# Selection of films with (11-20) faces by ionisation energy

The question was which of 14 films with (11-20) faces had an ionisation energy of 5.57 eV, within 0.09 eV. It was answered by revPBE calculations in GPAW 26.7.0, one candidate after another. Before these calculations, all structures were relaxed with PBEsol.

For each candidate, the band gap from earlier calculations is given here.

| candidate | crystal structure | film | band gap (eV) |
|---|---|---|---|
| AlGaSbP(11-20) | R3m | 8.2 Å | 0.918 |
| BN(11-20) | wurtzite | 12.7 Å | 4.066 |
| MgZn2HgS4(11-20) | P3m1 | 9.8 Å | 1.950 |
| ZnHgS2(11-20) | P3m1 | 7.9 Å | 1.691 |
| Zn4SeS3(11-20) | P3m1 | 7.7 Å | 2.669 |
| MgZnO2(11-20) | P3m1 | 4.9 Å | 2.328 |
| VInC2(11-20) | R3m | 6.8 Å | 0.206 |
| ZnCdTeSe(11-20) | P3m1 | 6.4 Å | 1.986 |
| Y2H2C(11-20) | P-3m1 | 3.6 Å | 0.941 |
| In2AsP(11-20) | P3m1 | 4.2 Å | 1.973 |
| MgZn2CdS4(11-20) | P3m1 | 7.8 Å | 2.603 |
| ZnHgSe2(11-20) | P3m1 | 8.3 Å | 1.380 |
| Si2GeSn(11-20) | R3m | 6.1 Å, H-capped | 1.546 |
| Al2SbP(11-20) | P3m1 | 8.2 Å | 1.289 |

In earlier results for films with (11-20) faces, those with a larger band gap mostly also had a higher ionisation energy, and this trend guided the search.

The first calculation, for Y2H2C(11-20), gave an ionisation energy of 2.42 eV. To raise the value, a larger band gap was needed. BN(11-20), with a band gap of 4.066 eV, came next and gave 6.56 eV. The result was above the target, and the next candidate was chosen with a smaller band gap. This was Zn4SeS3(11-20) (2.669 eV), which gave 6.00 eV. The straight line through the two latest results met the target at a band gap of about 1.596 eV, and Si2GeSn(11-20), at 1.546 eV, was the nearest candidate left. It gave 4.66 eV. From the last two results, a straight line pointed to a band gap of about 2.309 eV. The remaining crystal closest to this was MgZnO2(11-20), with 2.328 eV. Its result was 5.58 eV. The value was within the tolerance, so this crystal was taken as the result of the search.